**Finding the strain along [0001] under uniaxial stress that gives AlGaAsN (R3m) a chosen transverse strain**

The aim here is to find the strain along [0001] under uniaxial stress at which the transverse strain of AlGaAsN (R3m) comes to -0.232 %, within 0.030 %. Each step is a PBE calculation run in VASP 6.6.1. Since calculations could be done at -1, -0.5, +0.5 and +1 % only, the question must be answered among these values.

The first run, at -1 %, gives 0.274 %. -0.5 % is the next choice: the value is too high, and a crystal that is stretched in one direction usually shrinks across it. It yields 0.129 %. We are closer but not there yet. Going further, to +0.5 %, yields -0.122 %. Fitting a straight line to the last two runs puts the target at about +0.94 %. We take +1 %, as close as we can get, and find -0.248 %. Since this is within the tolerance of the target value, the search is complete after four runs.